Looking among crystals that contain sulfur for one with a given minimum direct gap

The question is which of 12 crystals that contain sulfur has a minimum direct gap of 0.88 eV, within 0.06 eV. The minimum direct gap is calculated for one candidate at a time with r2SCAN+D3(BJ) in VASP. Earlier calculations already give the mean nearest-neighbour distance for every candidate, as listed here:

```
candidate    structure  mean nearest-neighbour distance (Å)
AlGePS            P3m1                                 2.32
Sb4Te4SeS         P2/m                                 2.95
Al8Te2Se3S3         Cm                                 2.42
Mo4Se5S3            Cm                                 2.45
Ga4TeSeS2         P3m1                                 2.43
Bi2S3             Pnnm                                 2.62
MgIn2S4         P6_3mc                                 2.47
AlSnPS            P3m1                                 2.42
ZrSn2S6          P-3m1                                 2.57
HfTiSe2S2           Pm                                 2.49
PtSnS4            C2/m                                 2.42
Mo2SeS3           Imm2                                 2.42
```

In earlier results for crystals that contain sulfur, those with a larger mean nearest-neighbour distance have mostly had a smaller minimum direct gap, and this guides the choice here.

The search begins with Mo2SeS3, for which the minimum direct gap is 1.29 eV.

Being too high, this calls for a candidate with a mean nearest-neighbour distance that is larger. ZrSn2S6, at 2.57 Å, gives 1.90 eV.

This is a step away from the target for ZrSn2S6, which the rule of thumb did not predict, so the mean nearest-neighbour distance is not the whole story. The search continues with the remaining candidates. Being too high, this calls for a candidate with a mean nearest-neighbour distance that is larger. Sb4Te4SeS, at 2.95 Å, gives 0.22 eV.

As the result lies below the target, the search continues with Bi2S3, where the mean nearest-neighbour distance is smaller at 2.62 Å, and obtains 0.86 eV.

This crystal fits the requirement, so no further candidates need to be checked.